To find where the change in volume per atom of MgAl2GeC (P3m1) comes to -1.78 %, within 0.20 %, we vary the pressure and calculate each setting with PBEsol in GPAW. Only the settings 1.5, 3, 4.5 and 6 GPa are available for calculation.

Starting at 6 GPa, we get -5.99 %. The search starts at an extreme setting, and the value there is too low. That leaves only one direction to go. Setting 4.5 GPa comes next and yields -4.67 %. Fitting a straight line to the last two runs, we expect the target at about 1.2 GPa. The run at 1.5 GPa, the nearest setting, returns -1.70 %. That is within the tolerance, so the search stops here.